For ZrHf (Cmmm), the task is to find the pressure at which the volume per atom equals 21.6 Å³ to within 0.1 Å³. The runs below are PBE calculations done in VASP 6.6.1. Keep in mind that the settings are fixed in advance. Only 0, 1.5, 3 and 4.5 GPa can be used.

At 0 GPa, the first run gives a value of 22.6 Å³. At this point the value is too high. It is known that pressure lowers the volume per atom, so the search moves to 1.5 GPa. The result there is 22.3 Å³. Following a straight line through the last two points, the target should lie near 5.0 GPa. So the next run is at 4.5 GPa, the closest setting, and gives 21.6 Å³. That is close enough to 21.6 Å³, and no further runs are needed.